This search goes through 9 point defects in crystals that contain molybdenum to find one with a change in volume per atom of 8.948 %, within 0.070 %. The change in volume per atom is calculated with r2SCAN+D3(BJ) in VASP, one candidate at a time. Before we start, let's look at the distance to the site's neighbours of each candidate, as found in earlier calculations.

| candidate | crystal structure | defect | mean distance to neighbours (Å) |
|---|---|---|---|
| Mo4Te3S5 | Cm | 12.5% Sc | 2.6200 |
| WMo3Se5S3 | P3m1 | P-doped, cell of 36 atoms | 2.4028 |
| W3MoSe8 | P-6m2 | S-doped, cell of 36 atoms | 2.4070 |
| MoS2 | P6_3/mmc | V-doped, cell of 24 atoms | 2.3460 |
| ReMo3S8 | Pmm2 | 6.25% As | 2.5382 |
| WMoTe2SeS | Cm | Ta-doped, cell of 24 atoms | 2.6462 |
| MoSe2 | P6_3/mmc | 25% La | 2.9193 |
| W3MoSe6S2 | P3m1 | 16.7% Br | 2.6517 |
| W2Mo2SeS7 | P3m1 | 4.76% P | 2.4020 |

For point defects in crystals that contain molybdenum, earlier results show a common pattern: when the distance to the site's neighbours is larger, the change in volume per atom is mostly larger as well. Let's use that to pick candidates. As a first try, ReMo3S8 with 6.25% As gives 0.664 %. Because the result is too low, we choose W3MoSe6S2 with 16.7% Br, whose distance to the site's neighbours of 2.6517 Å is larger. Its result is 0.843 %. That falls short, so the next candidate is MoSe2 with 25% La, with a larger distance to the site's neighbours of 2.9193 Å. Its result is 8.953 %. That value is close enough to the target of 8.948 %, and this crystal is the one the search was after. It took three runs.